The ionisation energy of films that contain oxygen and a search for a chosen value

The question here was which of the 11 films that contain oxygen reaches an ionisation energy of 8.5 eV to within 0.2 eV. I used HSE06@PBE in GPAW and calculated the candidates one after the other. Before these calculations, I had relaxed the crystal structures with PBEsol.

I started from earlier calculations of the band gap, which I collected for all candidates in this table:

| candidate | crystal structure | film | band gap (eV) |
|---|---|---|---|
| AlGaO3(10-11) | R-3 | 8.1 Å | 4.593 |
| SiGeN2O(010) | Cc | 8.5 Å | 3.769 |
| YTaO4(100) | P2_1 | 5.1 Å | 4.705 |
| CaMg3Zn2O6(10-10) | – | 10 Å, Ca at the surface | 2.120 |
| K2HgO2(100) | I4/mmm | 7.8 Å | 2.749 |
| SiCO4(110) | C222_1 | 13.3 Å | 5.160 |
| Na2O(111) | antifluorite | 16.0 Å | 3.052 |
| Li2NbBiO6(11-20) | R-3 | 5.2 Å | 2.660 |
| MgTa2O6(100) | P4_2/mnm | 7.1 Å | 5.174 |
| MgZnO2(11-20) | R-3m | 6.0 Å | 2.792 |
| Ta2O5(100) | Pmmn | 3.8 Å | 4.827 |

Earlier results for films that contain oxygen show that those with a larger band gap mostly have a higher ionisation energy. I used this to guide my choice.

The search started with SiCO4(110), whose ionisation energy turned out to be 10.1 eV. Because the result was too high, I looked for a smaller band gap and chose AlGaO3(10-11) at 4.593 eV. I got 8.6 eV. That meets the target of 8.5 eV within the tolerance, so this is the crystal I wanted, found after two runs.